Among 8 crystals that contain lead, one with a volume per atom of 18.440 Å³, within 0.800 Å³, was sought. The volume per atom was calculated for one candidate at a time with VASP at the r2SCAN level. For all candidates, the mean atomic mass was known beforehand. The values are given below.

| candidate | structure | mean atomic mass (u) |
|---|---|---|
| HfTiPb2O6 | Amm2 | 74 |
| Sn5Pb3 | C222 | 152 |
| ZrHfPb2O6 | P4mm | 78 |
| Hg6PbS7 | R3m | 117 |
| Si2Sn3Pb3 | Pmm2 | 129 |
| BaAlPb | P-6m2 | 124 |
| Pb6Te3Se2S | C2/m | 151 |
| SnPb2Se2S | I4mm | 121 |

In earlier results for crystals that contain lead, candidates with a higher mean atomic mass mostly showed a larger volume per atom as well. The search is directed accordingly. The search was started with HfTiPb2O6. Its volume per atom was found to be 13.334 Å³. Since the last result was too low, a candidate with a higher mean atomic mass was taken. For ZrHfPb2O6 (78 u), 14.386 Å³ was obtained. A result below the target was obtained, so Hg6PbS7 was selected, having a higher mean atomic mass of 117 u. The calculation gave 27.322 Å³. The search was ended without a match. From the results obtained so far and the rule by which the search was guided, the mean atomic mass of the wanted crystal is expected to lie between 78 u and 117 u, but none of the untried candidates falls in that interval. The closest result was obtained for ZrHfPb2O6, with 14.386 Å³.